The task is to find which of 9 crystals of space group P4/mmm that contain ruthenium comes to a density of 7.189 g/cm³, allowing 0.200 g/cm³. The candidates are calculated with SevenNet-l3i5 in SevenNet, one at a time.

Each candidate's mean atomic mass is known in advance and appears in the table below.

```json
[
  {"candidate": "Ca2RuSnO6", "mean atomic mass (u)": 40},
  {"candidate": "La2ScRuO6", "mean atomic mass (u)": 52},
  {"candidate": "NiRu", "mean atomic mass (u)": 80},
  {"candidate": "Sr2TiRuO6", "mean atomic mass (u)": 42},
  {"candidate": "Co2NiRu3", "mean atomic mass (u)": 80},
  {"candidate": "RuMo", "mean atomic mass (u)": 99},
  {"candidate": "Ba2RuSnO6", "mean atomic mass (u)": 59},
  {"candidate": "TiCuRu2", "mean atomic mass (u)": 78},
  {"candidate": "Sr2RuSnO6", "mean atomic mass (u)": 49}
]
```

Previous results for crystals of space group P4/mmm that contain ruthenium indicate that the density is mostly higher where the mean atomic mass is higher. This relation guided the search.

1. The search starts with Ca2RuSnO6, which gives 5.124 g/cm³.
2. This is too low, so the next candidate has a higher mean atomic mass: Ba2RuSnO6, with 59 u. It gives 6.932 g/cm³.
3. Since the result is below the target, a crystal with a higher mean atomic mass is chosen next. This is TiCuRu2, whose mean atomic mass is 78 u, and it gives 9.258 g/cm³.

At this point the search has to end. The results so far, read together with the rule we followed, point to a mean atomic mass somewhere between 59 u and 78 u, but there is no candidate left to try in that interval. Of the three runs, the one for Ba2RuSnO6 came nearest, giving 6.932 g/cm³.